The question is which of 10 crystals of space group R-3m has an elastic constant C12 of 16 GPa, within 1 GPa. The elastic constant C12 is calculated for one candidate at a time with rev-vdW-DF2 in VASP. The table below lists the mean nearest-neighbour distance of each candidate, as known from earlier calculations.

```
candidate  mean nearest-neighbour distance (Å)
SnPbBr4                                   3.04
NiBr2                                     2.53
AlSiSe                                    2.42
Sb4Se3                                    2.89
La2GeBr2                                  3.07
MnBr2                                     2.68
SnPbI4                                    3.23
P2Te2Se                                   2.72
SnPbCl4                                   2.90
La2GeI2                                   3.16
```

In crystals of space group R-3m, the mean nearest-neighbour distance and elastic constant C12 have tended to move in opposite directions in earlier results: a larger mean nearest-neighbour distance mostly means a lower elastic constant C12. That guides the search.

The first candidate, SnPbCl4, gives 18 GPa. That is too high, so the next candidate should have a larger mean nearest-neighbour distance: La2GeBr2, with 3.07 Å. It gives 19 GPa. La2GeBr2 does not follow the rule of thumb: its result is further from the target. So other factors besides the mean nearest-neighbour distance play a role. Since the result is too high, I moved to a crystal with a larger mean nearest-neighbour distance, namely La2GeI2 (3.16 Å), which gives 16 GPa. With this result the crystal counts as a match for 16 GPa, and no further candidates need to be checked.